**Search over strain along [001] under uniaxial stress for a chosen volume per atom of SnPbTeSe (P4/mmm)**

This section looks for the strain along [001] under uniaxial stress that gives SnPbTeSe (P4/mmm) a volume per atom of 30.3 Å³, within 0.1 Å³. All runs use PBEsol in VASP. Calculations are available only at -3, -1.5, 0, +1.5 and +3 %.

The first run is at 0 %. It gives 29.9 Å³.

A result that is too low calls for a change of setting. The change is chosen because stretching a crystal usually gives it more volume. +1.5 % is taken next. It yields 30.3 Å³. The tolerance is met. The search took two runs in total.